### Finding the pressure at which BaZrSeO2 (P4/mmm) reaches a target mean nearest-neighbour distance

I looked for the pressure that brings the mean nearest-neighbour distance of BaZrSeO2 (P4/mmm) to 2.3915 Å, within 0.0030 Å, using PET-MAD-S 1.6 in UPET 0.3.1 and trying one setting after another. The settings open to us are 0, 2.5, 5 and 10 GPa, and no other values can be run.

I started at 0 GPa and got 2.4237 Å. The value so far was too high, and since pressure usually brings the atoms closer together, the next setting had to lie on the side that corrects this. I chose 2.5 GPa, which gave 2.4061 Å. A straight line through the last two runs reaches the target at about 4.6 GPa, and the nearest setting available is 5 GPa, which gave 2.3903 Å. Since this lies within the tolerance, the search was complete after three runs.